**Finding the biaxial strain in the (001) plane at which Al4As3P (Pmm2) reaches a given volume per atom**

For Al4As3P (Pmm2), the biaxial strain in the (001) plane was sought at which the volume per atom equalled 21.77 Å³ to within 0.03 Å³. The runs used PBEsol in GPAW 26.7.0. The set of settings at which runs could be made was restricted to -2.4, -1.6, -0.8 and 0 %.

The search began at 0 %, which gave 22.32 Å³. At this point the result was too high. It is known that stretching a crystal usually gives it more volume. The search therefore moved to -0.8 %, which gave 22.14 Å³.

A linear estimate from the last two runs put the target at about -2.44 %, so the next run was made at the nearest available setting, -2.4 %. It gave 21.77 Å³. With the result within the tolerance around the target of 21.77 Å³, the search was complete after three runs.